**Tuning the density of H4CSN2 (Pmc2_1) by pressure**

I look for the pressure that gives H4CSN2 (Pmc2_1) a density of 1.69 g/cm³, within 0.02 g/cm³. Method: r2SCAN+D3(BJ), run in the unnamed plane-wave code. The available settings are 0, 1, 2 and 4 GPa, and nothing in between.

I begin with 4 GPa and get 1.82 g/cm³.
Current result: too high. Because pressure raises the density, the next setting is 1 GPa. It gives 1.61 g/cm³.
Drawing a straight line through the last two results, I expect the target at about 2.1 GPa. At 2 GPa, the nearest setting, the result is 1.70 g/cm³.
This is close enough to 1.69 g/cm³. The search ends after three runs.